Which of 12 crystals of space group P6_3/mmc has a maximum zone-centre phonon frequency without LO shift of 594 cm⁻¹, within 20 cm⁻¹? The maximum zone-centre phonon frequency without LO shift is calculated one candidate at a time with PET-OMat-S in UPET 0.3.1. The bulk modulus of each candidate is known from earlier calculations:

```
candidate  bulk modulus (GPa)
ZrCuPb                     96
ScReC2                    263
Fe3GeC2                   176
AlInTe3                    40
YCrGe3                    109
AlW3C2                    231
TiMo2N3                   313
Li3P                       40
Ti4CrN3                   209
Na9Si4                     20
ScInCu                     80
ScInS2                     48
```

Among crystals of space group P6_3/mmc, earlier results link a higher bulk modulus to a higher maximum zone-centre phonon frequency without LO shift in most cases. We use this to choose.

First candidate: AlInTe3. Result: 289 cm⁻¹.

Too low. Next is Ti4CrN3, whose bulk modulus is higher at 209 GPa. The result is 577 cm⁻¹.

That is within the tolerance, so this crystal is the one sought. The search took two runs.